The question is which biaxial strain in the (001) plane gives Si5GeN8 (Pm) an effective electron mass of 0.837 mₑ, within 0.020 mₑ. It was answered by calculations with LDA in SIESTA 5.4.2. The geometries used here come from an earlier relaxation with r2SCAN, not with the method that produced the tabulated values. Bear in mind that we can only look at -3, -1.5, 0, +1.5 and +3 %, since those are the settings for which runs can be done here.

Starting from 0 %, the first result is 0.513 mₑ. The value is below the target. With only one point the direction is not yet known, so we tried -1.5 % next and got 0.828 mₑ. The search is finished: the result lies within the tolerance, reached in two runs.